Goal: among 11 crystals of three elements, a crystal with a minimum direct gap of 3.3 eV (within 0.1 eV). Each candidate was run singly with rSCAN in GPAW. Structures used here came from an earlier relaxation with PBEsol.

Listed below is the mean atomic mass of each candidate, known in advance.

```
candidate         mean atomic mass (u)
NaScSe2 (R-3m)                      56
KSnSb (P6_3mc)                      93
GaInO3 (R-3)                        47
HfTiS4 (P-4m2)                      59
ZnGeAs2 (I-42d)                     72
Ba2SO (R-3m)                        81
GaAlP2 (Pmn2_1)                     40
Al3InAs4 (P-43m)                    62
In2AsP (R3m)                        84
ScInN2 (P-4m2)                      47
ZrTiO4 (P2/c)                       34
```

The next candidate was chosen using earlier results for crystals of three elements, in which a higher mean atomic mass mostly came with a smaller minimum direct gap.

The search began with Al3InAs4. Result: 1.9 eV.

Below target, so the search went to GaAlP2, whose mean atomic mass of 40 u is lower. Result: 1.9 eV.

Too low, so a crystal with a lower mean atomic mass was taken next: ZrTiO4 (mean atomic mass 34 u). It gave 3.3 eV.

That matched the target of 3.3 eV within the tolerance, and the search among crystals stopped here.